Crystals that contain lanthanum: picking one by its formation energy

Out of 12 crystals that contain lanthanum, we look for one with a formation energy of -0.639 eV/atom, within 0.100 eV/atom, and compute the formation energy one candidate at a time with r2SCAN in GPAW. Here is the mean nearest-neighbour distance for each candidate, taken from earlier calculations.

\begin{tabular}{lrr}
\hline
candidate & structure & mean nearest-neighbour distance (Å) \\
\hline
LaTiNO2 & I2\_12\_12\_1 & 2.0807 \\
LaZn & CsCl type & 3.2500 \\
La2Zn6Ge2Sn & Amm2 & 2.6685 \\
La2ScAlSe6 & Fm-3m & 2.6704 \\
LaIn3 & Cu3Au type & 3.3675 \\
La2LuTaO7 & Cmmm & 2.1481 \\
LaMnO3 & cubic perovskite & 2.1181 \\
LaYN2 & P4/mmm & 2.5576 \\
LaScAl2O6 & P-3m1 & 1.9344 \\
La2Ga8Co & P4/mmm & 2.8069 \\
NaLaHfTiO6 & F-43m & 2.1257 \\
LaN & rock salt & 2.6532 \\
\hline
\end{tabular}

For crystals that contain lanthanum, earlier results tell us something useful: when the mean nearest-neighbour distance is larger, the formation energy is mostly higher too. So we let the mean nearest-neighbour distance steer the search.

We try La2LuTaO7 first and find -3.525 eV/atom. Since we're below the target, we try LaIn3, with its larger mean nearest-neighbour distance of 3.3675 Å. It gives -0.603 eV/atom. This crystal fits -0.639 eV/atom, and the search ends here after two runs.